The question is which of 9 crystals of space group P3m1 has a basal-plane lattice thermal conductivity at 300 K of 33.68 W/(m K), within 2.00 W/(m K). The basal-plane lattice thermal conductivity at 300 K is calculated with PBEsol in VASP, one candidate at a time. For all candidates, the mean atomic mass is known beforehand:

| candidate | mean atomic mass (u) |
|---|---|
| Al3SbP2 | 44 |
| ScIn3N4 | 56 |
| ScAl2N3 | 23 |
| ScAlGaN3 | 31 |
| In3SbAsP | 95 |
| AlGa2Sb2P | 73 |
| GaB2Sb3 | 76 |
| MgCdHgSe3 | 96 |
| Zn3SeS2 | 57 |

Among crystals of space group P3m1, a higher mean atomic mass mostly goes with a lower basal-plane lattice thermal conductivity at 300 K, at least in earlier results. That is a useful guide here.

1. Starting with ScIn3N4, the result is 64.08 W/(m K).
2. Too high. Moving to a higher mean atomic mass, the next candidate is GaB2Sb3 at 76 u, giving 33.71 W/(m K).

It falls within the tolerance, so the crystal has been found.